**Searching crystals that contain tin for a given minimum direct gap**

Our goal is to find, among 12 crystals that contain tin, a crystal with a minimum direct gap of 0.67 eV, to within 0.10 eV. The minimum direct gap is calculated with r2SCAN+SOC in VASP, one candidate at a time. The geometry of each crystal comes from an earlier relaxation with r2SCAN. The mean atomic mass is known for each crystal on the list:

```
candidate                   mean atomic mass (u)
SiSn (C2/m)                                   73
CsSnCl3 (cubic perovskite)                    72
Si2Ge3Sn (Imm2)                               65
SiGe2Sn (P-4m2)                               73
Si3Sn (P-4m2)                                 51
SrSnO3 (cubic perovskite)                     51
SnO2 (fluorite)                               50
Ge2SnN4 (Pm)                                  46
TiPt2SnS8 (C2/m)                              68
CsSnBr3 (cubic perovskite)                    98
TiSnF6 (Fm-3m)                                35
SrCaSn2O6 (P4/mmm)                            46
```

For crystals that contain tin, earlier results suggest that a higher mean atomic mass mostly goes with a smaller minimum direct gap. That tells us which candidate to try. Starting with SiSn, the minimum direct gap is 0.54 eV. This is below the target. The next crystal is CsSnCl3, whose mean atomic mass of 72 u is lower. It gives 0.69 eV. This is the crystal we were looking for, so the search ends here.